### Finding the biaxial strain in the (0001) plane that gives Ba2Cu2SbP (P-6m2) a target volume per atom

I searched for the biaxial strain in the (0001) plane at which the volume per atom of Ba2Cu2SbP (P-6m2) comes to 26.13 Å³, with a tolerance of 0.04 Å³, running PBEsol in VASP. The only settings I can do runs at are -1, 0, +1 and +2 %.

First I tried −1 %. That gives 25.28 Å³.

The current value is too low. I went to 0 % because stretching a crystal usually gives it more volume, and that run returned 25.62 Å³.

The change was in the right direction, just too small, so the next run was at +1 %, which gives 25.89 Å³.

Fitting a straight line to the last two points puts the target near +1.9 %, so I ran the closest available setting, +2 %, and got 26.13 Å³.

That meets the target within the tolerance, after four runs.